Using PBE in the unnamed code, I calculated the elastic constant C33 for one candidate at a time, to find which of 14 crystals of space group P6/mmm reaches 402.5 GPa within 20.0 GPa.

From earlier calculations, the formation energy of every candidate is already known. The values are as follows.

| candidate | formation energy (eV/atom) |
|---|---|
| ZrHfBe10 | -0.237 |
| MoO3 | -1.849 |
| LaLuRh6B4 | -0.676 |
| LiHgC12 | -0.116 |
| LiAgC12 | 0.014 |
| LiCdC12 | -0.078 |
| LaAg3Si2 | -0.126 |
| WO3 | -2.132 |
| LaZn3Si2 | -0.176 |
| LiMgC12 | 0.012 |
| Co6MoSi6 | -0.465 |
| Zr3NbB8 | -0.949 |
| LiZnC12 | -0.050 |
| CdCo6Ge6 | -0.106 |

The search was guided by a trend seen in earlier results for crystals of space group P6/mmm, namely that a higher formation energy mostly comes with a lower elastic constant C33.

1. The first calculation, for LaAg3Si2, gave 149.2 GPa.
2. That is too low, so I took a crystal with a lower formation energy next: Zr3NbB8, with a formation energy of -0.949 eV/atom. It gave 415.9 GPa.

The search can stop here, as this crystal matches the target value, 402.5 GPa.